**Search over biaxial strain in the (001) plane for a target volume per atom in Na3IO (Pm-3m)**

This record follows a search for the biaxial strain in the (001) plane that brings the volume per atom of Na3IO (Pm-3m) to 20.919 Å³, within 0.070 Å³. All runs used PBE in VASP 6.6.1. Keep in mind that runs exist for -2.4, -1.2, 0, +1.2 and +2.4 % only.

Starting at 0 %, we obtain 21.282 Å³. We know that stretching a crystal usually gives it more volume. With the value too high, the next run uses -1.2 % and gives 20.944 Å³. The result lies within the tolerance, and no further runs are needed.